The target is a density of 7.57 g/cm³ for Ni4SiGe3 (Pm), with a tolerance of 0.01 g/cm³. The biaxial strain in the (001) plane is varied, and each setting is calculated with r2SCAN in VASP 6.6.1. Only the values -2, -1, 0, +1 and +2 % can be sampled in the calculations.

A first run at 0 % yields 7.71 g/cm³. The last value was too high. It is known that stretching a crystal usually lowers its density. This points to +2 % as the next setting. The run gave 7.57 g/cm³. This is within the tolerance of the target. The search ends here.